Target: a mean nearest-neighbour distance of 2.0740 Å (tolerance 0.0020 Å) for GaCdCuO3 (P3m1), adjusted through the pressure. Method: PET-MAD-S 1.6, UPET 0.3.1. Within this data set, the setting takes the values 0, 4, 8 and 12 GPa only.

A first run was made at 12 GPa. It gives 2.0627 Å.

The value obtained so far is too low, and pressure usually brings the atoms closer together. The search therefore moved to 8 GPa, where the result is 2.0736 Å.

The run at 8 GPa gives 2.0736 Å, which meets the target of 2.0740 Å. The search required two runs.